Goal: find the biaxial strain in the (110) plane at which the volume per atom of Na2Se (antifluorite) reaches 25.07 Å³, within 0.07 Å³. Calculations with PBEsol in VASP 6.6.1 answer this. We can run at -2, -1, 0, +1 and +2 %, nothing in between.

A first calculation at 0 % yields 25.76 Å³. Next run: -2 %, chosen because the value is too high and stretching a crystal usually gives it more volume. It gives 25.08 Å³. This is within the tolerance, so the search ends.